The question here is at which share of Cd replaced by Li the volume per atom of CdAg (CsCl type) comes to 15.22 Å³, to within 0.10 Å³. Calculations with PBEsol in GPAW are used to find it. Calculations can be run only at the settings 0, 33.3, 66.7 and 100 %.

Our starting point is 0 %. There the result is 18.04 Å³. Too high at the first, end-of-range setting. That leaves settings on one side only. The next, 66.7 %, gives 16.25 Å³. The direction was right, but the target is not yet reached. Going on to 100 %, we obtain 15.20 Å³. With this, the target of 15.22 Å³ is met within the tolerance, and we stop. By interpolation between the runs, the exact value 15.22 Å³ corresponds to about 99.4 %.

For reference, here are all of these runs again, in the order in which they were made.

| share replaced (%) | volume per atom (Å³) |
|---|---|
| 0 | 18.04 |
| 66.7 | 16.25 |
| 100 | 15.20 |